Search among 13 crystals that contain silver for a formation energy of -0.2990 eV/atom, tolerance 0.0400 eV/atom. Method: r2SCAN+D4 in the unnamed plane-wave code, one candidate per run. The candidates and their mean nearest-neighbour distance, as found in earlier calculations, are as follows.

| candidate | structure | mean nearest-neighbour distance (Å) |
|---|---|---|
| Ag3SI | R3 | 2.6252 |
| Cu3AgBr4 | P-43m | 2.4762 |
| AgBiO3 | R-3 | 2.1569 |
| AgBiAsI | R3m | 2.8865 |
| Zn2AlAgO4 | I-42m | 1.8858 |
| KNa2AgO2 | I4mm | 2.1996 |
| CuAgAs2Se2 | Pmn2_1 | 2.4032 |
| KAg2AsO4 | I-42m | 2.0005 |
| AlAgSiS4 | I-4 | 2.2068 |
| InAgSeS | R3m | 2.7161 |
| CuAgAs2S2 | Pmn2_1 | 2.2910 |
| Ga2Ag2Se3S | P3m1 | 2.5108 |
| LiAgBi2O6 | R3 | 2.1232 |

The choice follows a trend seen in earlier results. For crystals that contain silver, those with a larger mean nearest-neighbour distance mostly have a higher formation energy.

1. First candidate: AlAgSiS4. Its formation energy is -0.9032 eV/atom.
2. The result is below target. We move to a larger mean nearest-neighbour distance and pick Ga2Ag2Se3S (2.5108 Å). Result: -0.1206 eV/atom.
3. By a straight line through the last two results, the target lies near 2.4415 Å in mean nearest-neighbour distance. Cu3AgBr4 is closest at 2.4762 Å. It gives -0.4494 eV/atom.

Summary after three runs: the wanted crystal should have a mean nearest-neighbour distance from 2.4762 Å to 2.5108 Å. This estimate comes from the results and the search rule. No remaining candidate fits the interval. The best result was -0.4494 eV/atom, for Cu3AgBr4.